# Matching a required transverse speed of sound within crystals of space group P-4m2 that contain phosphorus

This entry searches 11 crystals of space group P-4m2 that contain phosphorus for a transverse speed of sound of 4.8 km/s within 0.1 km/s, calculating one candidate at a time by PBEsol in VASP.

Earlier calculations give the following values of volume per atom for the candidates.

```
candidate,volume per atom (Å³)
AlGa3P4,20.20
AlGa2InP4,21.43
In2BiP,31.14
GaIn3P4,23.99
In2SbP,29.79
In2AsP,26.77
AlIn3P4,24.04
Ga2AsP,21.33
B2AsP,12.55
Al2Ga3InP6,21.05
In3AuP2Te2,28.87
```

In earlier results for crystals of space group P-4m2 that contain phosphorus, crystals with a larger volume per atom mostly had a lower transverse speed of sound. I rely on this when picking the next candidate.

The first candidate is AlGa2InP4, and its transverse speed of sound comes out as 3.4 km/s.

Since the result lies below the target, I choose a candidate with a smaller volume per atom. It is B2AsP (12.55 Å³), and the result is 5.8 km/s.

Too high. I therefore pick AlGa3P4, whose volume per atom is larger at 20.20 Å³, and obtain 3.7 km/s.

After three runs, I have not found a suitable crystal. The results and the search rule place the volume per atom of the wanted crystal between 12.55 Å³ and 20.20 Å³, and no candidate left untried lies in that interval. The nearest value I obtained was 5.8 km/s, for B2AsP.